Search over strain along [001] under uniaxial stress for a target median optical transition energy of InAgSe2 (I-42d)

Search over strain along [001] under uniaxial stress for InAgSe2 (I-42d). Target median optical transition energy: 4.65 eV within 0.01 eV. Each run is an r2SCAN (shifted to the evGW0@r2SCAN gap) calculation in VASP. The choice is limited to 0, +0.8, +1.6 and +2.4 %. Runs at other settings are not possible.

The first run is at +0.8 %. It gives 4.73 eV. This is too high. One run does not show which way to go, so a second run is made at 0 %. It gives 4.76 eV. A straight line through the last two runs reaches the target at about +2.93 %. The nearest available setting is +2.4 %. It gives 4.65 eV. This is within the tolerance. The search ends here.